Target: a strain normal to the plane of -1.3 % for Ga3SbAs2 (Imm2), within 0.1 %. Setting varied: biaxial strain in the (001) plane. Method: PET-OMat-S in UPET. Values are available at -1.5, -0.75, +0.75 and +1.5 %. Other settings have no entries.

The first run, at -0.75 %, gives 0.7 %. The last value was too high. It is known that a crystal that is stretched in a plane usually gets thinner across it. The next run therefore uses +0.75 %, and the result is -0.6 %.

A linear estimate from the last two runs gives about +1.56 %. We run at the nearest setting, +1.5 %, and get -1.3 %. This matches the target of -1.3 % within the tolerance. The search stops after three runs.

The table below lists all runs described above, in the order they were made.

| strain (%) | normal strain (%) |
|---|---|
| -0.75 | 0.7 |
| 0.75 | -0.6 |
| 1.5 | -1.3 |